**Finding the pressure that gives HgPbTe2 (R-3m) a chosen volume per atom**

Our question is at what pressure the volume per atom of HgPbTe2 (R-3m) reaches 31.72 Å³, allowing a tolerance of 0.10 Å³. To answer it, we run calculations with optB88-vdW in CP2K. Only 0, 1, 2 and 4 GPa are available as settings for the runs, and any answer must be chosen from among them.

At 0 GPa, the starting point of the search, the result is 33.09 Å³.

Since the result so far is too high and since pressure lowers the volume per atom, the sensible next step is 1 GPa. Running it gives 32.33 Å³.

If we draw a straight line through the two most recent results, it meets the target near 1.8 GPa. We therefore run at 2 GPa, the closest available setting, and get 31.66 Å³.

That result is close enough to the target, 31.72 Å³, and the search ends after three runs.

Before moving on, let us collect the runs we have just described in one table, keeping the order in which they were done.

```
pressure (GPa)  volume per atom (Å³)
0                              33.09
1                              32.33
2                              31.66
```